**Searching among crystals that contain oxygen for a crystal with a chosen Young's modulus**

Target for this search: a Young's modulus of 375 GPa, within 10 GPa, among 16 crystals that contain oxygen. Candidates are calculated in turn with r2SCAN+D3(BJ)-ATM in the unnamed code.

Earlier calculations already provide volume per atom for all candidates, summarised in this table.

```
candidate           volume per atom (Å³)
SiO2 (rutile)                       7.75
Ba2AlSbO6 (P4/mmm)                 12.75
LiAlO2 (R-3m)                       7.92
SnO (P4/nmm)                       17.36
SrCaHf2O6 (Cmmm)                   13.27
ScAlO3 (R3c)                        9.69
NbSiO4 (Cmmm)                       9.61
GeO2 (rutile)                       9.26
LaTaGe2O8 (I-4m2)                  12.60
Ba2NbAlO6 (P4/mmm)                 12.79
IrO2 (rutile)                      10.57
ZrSiO4 (Cmmm)                      10.24
Zn2SnO4 (spinel)                   11.44
MgZn3Sn2O8 (R-3m)                  11.38
Mg2Zn3CdO6 (P31m)                  12.34
AlInO3 (R3c)                       10.10
```

Guiding the choice is a rule from earlier results for crystals that contain oxygen: as volume per atom rises, Young's modulus mostly falls. The search begins with SrCaHf2O6, which gives 263 GPa. Since the result is too low, MgZn3Sn2O8 is chosen next for its smaller volume per atom of 11.38 Å³, and it gives 156 GPa. That is further from the target than before, so the volume per atom of MgZn3Sn2O8 did not predict it well. The search continues. Since the result is too low, SiO2 is chosen next for its smaller volume per atom of 7.75 Å³, and it gives 553 GPa. Next, GeO2 is chosen, since its volume per atom of 9.26 Å³ lies nearest to the 9.38 Å³ given by a straight line through the last two results. It gives 376 GPa. This crystal is the one that was looked for, and the search ends here.